Among 8 crystals that contain gallium, which one has a band gap of 0.27 eV (within 0.06 eV)? We compute candidates singly with r2SCAN in the unnamed code.

The candidates and their known mean atomic masses:

| candidate | mean atomic mass (u) |
|---|---|
| Ba3Ga2O6 (I4/mmm) | 58.86 |
| Ga3In2P5 (R3m) | 59.37 |
| LaYGa2O6 (I-42m) | 46.33 |
| Ga2Ru (Fddd) | 80.17 |
| GaIn2B3Sb6 (P3m1) | 88.53 |
| GaCdSbTe (R3m) | 107.87 |
| GaAg2BTe3Se (P1) | 94.76 |
| MgGa3Pt (I4mm) | 85.71 |

We let earlier results guide the choice: for crystals that contain gallium, the band gap is mostly smaller where the mean atomic mass is higher. A first calculation for MgGa3Pt yields 0.00 eV. We need a lower mean atomic mass and take Ga2Ru, with 80.17 u. It returns 0.27 eV. The result satisfies the target 0.27 eV, so the search ends here. It takes two runs.